### Screening crystals that contain aluminium by Debye temperature

Which of 15 crystals that contain aluminium has a Debye temperature of 525.13 K, within 8.00 K? We calculate the Debye temperature for one candidate at a time with PBEsol in VASP. Earlier calculations give the volume per atom for every candidate. These values are collected in the following table.

```
candidate    structure  volume per atom (Å³)
HfAlAu2        Heusler                17.418
Al2BP3            Imm2                17.173
Al2CuAg            R3m                14.966
AlIn2P2N          Imm2                19.558
AlNi3       Cu3Au type                10.893
Al4AsP3             Pm                21.046
Al4SbAsP2        P-42m                23.092
TiAlNiRu          P4mm                13.123
Al4As3P          I-42m                22.278
Al4Sb3P           Pmm2                26.823
AlIn4P5          I-4m2                24.306
AlRh         NiAs type                13.779
LaAl2      cubic Laves                21.820
AlInCdO4           R3m                12.278
AlGaIn3P5         Imm2                23.216
```

Within crystals that contain aluminium, earlier results show that the Debye temperature is mostly lower when the volume per atom is larger. Candidates are chosen with this in mind.

1. The first candidate is Al2CuAg. Its Debye temperature comes out as 352.01 K.
2. We need a higher value and therefore a smaller volume per atom. The next candidate, AlNi3 (10.893 Å³), yields 522.08 K.

The result matches the target of 525.13 K, so this is the crystal sought. The search ends after two runs.